For RhRu5 (P-3m1), we look for the biaxial strain in the (0001) plane that gives a density of 12.94 g/cm³, to within 0.04 g/cm³. Each run is an r2SCAN+rVV10 calculation in VASP. Only the settings -2.4, -1.2, 0, +1.2 and +2.4 % are open to calculation, and no values in between can be tried.

At +2.4 %, the starting point, the result is 12.10 g/cm³.

So far the value is too low. Physics gives a clear hint here: stretching a crystal usually lowers its density. Following that hint, we move to +1.2 % and obtain 12.30 g/cm³.

Drawing a straight line through the last two results, we expect the target at roughly -2.6 %. We run at -2.4 %, the closest available setting, and obtain 12.93 g/cm³.

The search is finished, since this value is close enough to 12.94 g/cm³. It took three runs.